At which pressure does the lattice parameter a of W4Si7Ge (Amm2) reach 9.0317 Å, within 0.0040 Å? Calculations with MACE-MPA-0 in MACE answer this. No settings other than 0, 2, 4 and 8 GPa are available for runs.

First run at 0 GPa: 9.1150 Å.
The current value is too high. It is known that pressure usually shortens the lattice parameters. The next setting is therefore 4 GPa, giving 9.0731 Å.
The last two runs, joined by a straight line, put the target at about 8.0 GPa. The run at 8 GPa, nearest available, gives 9.0333 Å.
The target is met at 8 GPa with 9.0333 Å, after three runs.